We have 9 crystals of two elements. We want one with a density of 14.93 g/cm³, give or take 0.30 g/cm³. Each candidate is calculated separately with SevenNet-l3i5 in SevenNet 0.13.0. The mean atomic mass is available for all candidates. Here are the values:

```
candidate,structure,mean atomic mass (u)
RuS2,Pa-3,55
TaB,rock salt,96
CuIr,C2/m,128
ZrB2,P6/mmm,38
Cr3Pt,Pm-3n,88
AlMo2,fluorite,73
ZrP2,Pnma,51
Mn3Pd,Cu3Au type,68
NiSi,C2/c,43
```

Earlier results for crystals of two elements show a trend. Those with a higher mean atomic mass mostly have a higher density. We use this to guide the choice.

The search begins with TaB. Its density is 12.90 g/cm³. We fell short. So we pick CuIr, which has a higher mean atomic mass of 128 u. The result is 14.97 g/cm³. This is close enough to 14.93 g/cm³. So this crystal is the one we wanted.